The target is a lattice parameter c of 11.237 Å for Zn2GaCuS4 (I-42m), with a tolerance of 0.030 Å. We vary the share of S replaced by Br and calculate each setting with r2SCAN in GPAW. For this question the available settings are 0, 6.25, 12.5 and 25 %. Intermediate values cannot be run.

A first run at 12.5 % yields 10.950 Å. Since the result is too low and the direction is not yet known, a second run follows at 6.25 %, giving 10.797 Å.

Drawing a straight line through the last two results, we expect the target at about 24.2 %. The nearest setting we can use is 25 %, and it gives 11.238 Å. That is within tolerance: 25 % gives 11.238 Å, against a target of 11.237 Å.

Below, the same runs are set out in a single table, in the order in which they were carried out.

<table>
<tr><th>share replaced (%)</th><th>c (Å)</th></tr>
<tr><td>12.5</td><td>10.950</td></tr>
<tr><td>6.25</td><td>10.797</td></tr>
<tr><td>25</td><td>11.238</td></tr>
</table>